This brief seeks the biaxial strain in the (001) plane that brings the band gap of AlAs (zinc blende) to 1.32 eV within 0.01 eV, using PBE in Quantum ESPRESSO. The available settings are limited to -3, -2, -1 and 0 %.

The search starts at 0 %, which gives 1.49 eV.

The search began at one end of the range, where the value came out too high. Moving to the only side left, -2 % gives 1.33 eV.

The result is close enough to the target, and no further runs are needed.